Among 11 crystals of three elements, the aim is to find one with a maximum zone-centre phonon frequency without LO shift of 387.9 cm⁻¹, within 20.0 cm⁻¹. The maximum zone-centre phonon frequency without LO shift is calculated with PBE+D3(BJ) in VASP 6.6.1, one candidate at a time.

The volume per atom of every candidate is known from earlier calculations. The following table collects these values.

| candidate | volume per atom (Å³) |
|---|---|
| GaInN2 (P-4m2) | 13.524 |
| ZrTi2S6 (P-3m1) | 19.280 |
| SiPbN2 (R3m) | 15.034 |
| SnPbO2 (P4mm) | 18.653 |
| HgICl (P-4m2) | 33.967 |
| ZrPtS4 (P2/m) | 19.683 |
| LiAlBr4 (Cmmm) | 24.531 |
| Cd2AsBr (R3m) | 30.831 |
| Hf2Se3S (P3m1) | 23.516 |
| Re2SeS3 (P3m1) | 17.394 |
| MgIn2Se4 (I-42d) | 25.960 |

For crystals of three elements, the maximum zone-centre phonon frequency without LO shift has mostly decreased as the volume per atom increased in earlier results. The choice of the next candidate follows this pattern.

The first candidate is Cd2AsBr. Its maximum zone-centre phonon frequency without LO shift comes out as 207.7 cm⁻¹.

This result is too low. A crystal with a smaller volume per atom is taken next. This is MgIn2Se4, with a volume per atom of 25.960 Å³, and it gives 284.9 cm⁻¹.

A linear estimate from the last two results places the target near a volume per atom of 19.461 Å³. The closest remaining candidate is ZrTi2S6, at 19.280 Å³. Its result is 375.5 cm⁻¹.

With this result the sought crystal is found. The search is complete.